**The strain along [001] under uniaxial stress required for a target transverse strain of PdPtSi2 (Pmc2_1)**

Calculations with rev-vdW-DF2 in CP2K 2026.2 are used to find the strain along [001] under uniaxial stress that brings the transverse strain of PdPtSi2 (Pmc2_1) to 0.61 %, within 0.06 %. Calculations are available only at the following settings: -2, -1, +1 and +2 %.

A first run is made at +1 %. It gives -0.31 %. Because a crystal that is stretched in one direction usually shrinks across it and the value so far is too low, -1 % is the setting to try next. It gives 0.33 %.

A straight line through the last two runs reaches the target at about -1.9 %. The nearest available setting, -2 %, gives 0.65 %. This is within the tolerance, which ends the search after three runs.